## Locating a target minimum direct gap among crystals that contain potassium

The search concerns 15 crystals that contain potassium, of which one with a minimum direct gap of 3.1 eV (within 0.2 eV) is wanted. Each minimum direct gap is calculated separately with HSE06 in VASP. All calculations were performed on structures relaxed with r2SCAN. For every candidate, the mean atomic mass is already available, as listed below.

```json
[
  {"candidate": "K5Sr2Bi3 (I4/mmm)", "mean atomic mass (u)": 99.8},
  {"candidate": "K2NiCl4 (P4/mmm)", "mean atomic mass (u)": 39.8},
  {"candidate": "K2TaNbO6 (P4/mmm)", "mean atomic mass (u)": 44.8},
  {"candidate": "KScSn2O6 (Amm2)", "mean atomic mass (u)": 41.7},
  {"candidate": "KAlC2O6 (R-3)", "mean atomic mass (u)": 18.6},
  {"candidate": "K3AuGe4 (Pmmn)", "mean atomic mass (u)": 75.6},
  {"candidate": "KS (P-62m)", "mean atomic mass (u)": 35.6},
  {"candidate": "KCdSb (P4/nmm)", "mean atomic mass (u)": 91.1},
  {"candidate": "KBaHfNbO6 (F-43m)", "mean atomic mass (u)": 54.4},
  {"candidate": "K2NaRhF6 (Fm-3m)", "mean atomic mass (u)": 31.8},
  {"candidate": "KBiTe2 (R-3m)", "mean atomic mass (u)": 125.8},
  {"candidate": "KAs4BrO6 (P6/mmm)", "mean atomic mass (u)": 42.9},
  {"candidate": "KMnBi (P4/nmm)", "mean atomic mass (u)": 101.0},
  {"candidate": "K3SbO4 (P-43n)", "mean atomic mass (u)": 37.9},
  {"candidate": "K5NaSe3 (P-62m)", "mean atomic mass (u)": 50.6}
]
```

The choice is guided by earlier results for crystals that contain potassium, in which those with a higher mean atomic mass mostly have a smaller minimum direct gap.

K3AuGe4 is calculated first and yields 1.4 eV. The result falls short of the target, and a candidate with a lower mean atomic mass is therefore chosen, namely K2TaNbO6 (44.8 u). It yields 3.3 eV. The target is met by this crystal, so no further candidates are examined.